I looked for a crystal among 10 crystals of space group Cm that contain arsenic whose minimum direct gap is 1.9 eV to within 0.1 eV, computing one at a time with mBJ in VASP 6.6.1. Geometries come from an earlier relaxation with r2SCAN.

The table gives the mean atomic mass, known beforehand for all candidates.

| candidate | mean atomic mass (u) |
|---|---|
| Al3Ga3SbAs5 | 65.5 |
| B3SbAsP | 43.3 |
| CaVAsO6 | 29.1 |
| GaIn5As3P3 | 80.1 |
| Ga3SbAsP | 72.8 |
| B6AsP5 | 24.6 |
| AlIn2BAs4 | 70.9 |
| In3SbAsP | 95.4 |
| Al4Ga2AsP5 | 39.8 |
| Al5Ga3As8 | 59.0 |

The choice uses a trend from earlier results for crystals of space group Cm that contain arsenic: where the mean atomic mass is higher, the minimum direct gap is mostly smaller. I started with B6AsP5. Its minimum direct gap comes out as 2.1 eV. Too high. A higher mean atomic mass should help, so CaVAsO6 (29.1 u) comes next and yields 3.2 eV. The result of CaVAsO6 moved away from the target, so the mean atomic mass is only part of the picture. Since the value is too high, the next candidate is Al3Ga3SbAs5, whose mean atomic mass is higher (65.5 u). Result: 1.3 eV. Linear estimate: the target sits at a mean atomic mass near 54.0 u. Of the remaining candidates, Al5Ga3As8 (59.0 u) is closest, giving 1.9 eV. It matches 1.9 eV, which ends the search after four runs.